The task was to find which of 11 crystals of space group P3m1 had an elastic constant C44 of 19.26 GPa, within 1.00 GPa. The elastic constant C44 was calculated with PET-OMat-S+D3(BJ) in UPET for one candidate at a time.

For each candidate, the mean nearest-neighbour distance was known from earlier calculations. The values were as follows.

<table>
<tr><th>candidate</th><th>mean nearest-neighbour distance (Å)</th></tr>
<tr><td>MgSiN2</td><td>1.7841</td></tr>
<tr><td>CdZnS2</td><td>2.3837</td></tr>
<tr><td>ZrHfSnSe6</td><td>2.6936</td></tr>
<tr><td>Al8Te4Se3S</td><td>2.5356</td></tr>
<tr><td>Be3HgSeS3</td><td>2.1536</td></tr>
<tr><td>Ga2Tl2Se3S</td><td>2.5730</td></tr>
<tr><td>In4SeS3</td><td>2.5672</td></tr>
<tr><td>Ga5InBi3As3</td><td>2.5861</td></tr>
<tr><td>AlGaIn2Se3S</td><td>2.5347</td></tr>
<tr><td>Ga2AsP</td><td>2.3958</td></tr>
<tr><td>In2SbAs</td><td>2.7057</td></tr>
</table>

Since earlier results for crystals of space group P3m1 mostly paired a larger mean nearest-neighbour distance with a lower elastic constant C44, this was used to decide which candidate to try.

The search began with Al8Te4Se3S. Its elastic constant C44 came out as 8.40 GPa. To bring the value up, a candidate with a smaller mean nearest-neighbour distance was needed. The choice was CdZnS2, at 2.3837 Å, and its result was 18.34 GPa. The result for CdZnS2 was 18.34 GPa, which met the target of 19.26 GPa. The search took two runs.